# Determining the strain along [11-20] under uniaxial stress needed for a given volume per atom of Si2GeSn (P3m1)

Here the aim is to adjust the strain along [11-20] under uniaxial stress until the volume per atom of Si2GeSn (P3m1) comes within 0.02 Å³ of 25.08 Å³. Each run is a calculation with PBE in GPAW 26.7.0. It should be kept in mind that runs are possible at 0, +0.75, +1.5 and +2.25 % and at no other settings.

We begin at 0 % and obtain 24.95 Å³. The current value is too low. From physics we expect the following: stretching a crystal usually gives it more volume. Following this, we continue with +1.5 % and obtain 25.18 Å³.

A linear estimate from the last two runs places the target near +0.85 %. The closest setting we can use is +0.75 %, and there the result is 25.07 Å³. Since this value is close enough to the target of 25.08 Å³, the search is complete. It took three runs.